Log: screening crystals of space group P3m1 by shear modulus

Question for this entry: which of the 10 crystals of space group P3m1 reaches a shear modulus of 42.7 GPa (within 3.0 GPa)? Each candidate gets its own PET-OMat-S calculation in UPET.

The mean nearest-neighbour distance for every candidate is known from previous runs. Here they are:

| candidate | mean nearest-neighbour distance (Å) |
|---|---|
| AlGa2As2P | 2.43 |
| In6SbP5 | 2.60 |
| Mg2Cd4Te3S3 | 2.63 |
| HfAl2W3C2 | 2.31 |
| MgHgS2 | 2.51 |
| Cu8Se3S5 | 2.27 |
| Ge7C | 2.31 |
| ZrTiTaN3 | 2.19 |
| Ga8P3N5 | 2.07 |
| GaInP2 | 2.44 |

Among crystals of space group P3m1, a larger mean nearest-neighbour distance has mostly gone with a lower shear modulus in earlier results, so I let that guide the choice. The first candidate is HfAl2W3C2, and its shear modulus comes out as 99.6 GPa. That is too high, so next is a crystal with a larger mean nearest-neighbour distance: In6SbP5, at 2.60 Å. It gives 26.3 GPa. Linear estimate: mean nearest-neighbour distance about 2.54 Å. Nearest remaining: MgHgS2, 2.51 Å. Result: 18.1 GPa. The result for MgHgS2 moved away from the target, against the rule of thumb, so the mean nearest-neighbour distance is not all that counts. To bring the value up I chose AlGa2As2P, whose mean nearest-neighbour distance of 2.43 Å is smaller. Its result is 41.1 GPa. Close enough to 42.7 GPa. This is the one.